Goal: an in-plane stress of 2.058 GPa ± 0.200 GPa for ZnO (rock salt), by varying the biaxial strain in the (001) plane. Calculations: PBEsol, Quantum ESPRESSO 7.5. Runs can be made at -1, -0.5, +0.5 and +1 % only.

The first run, at -0.5 %, gives -1.173 GPa. The current value is too low. As more stretching needs more tensile stress, +1 % is the setting to try next. It gives 2.118 GPa.

The result is close enough to 2.058 GPa, so the search is complete after two runs. An interpolation between the runs gives about +0.973 % for exactly 2.058 GPa.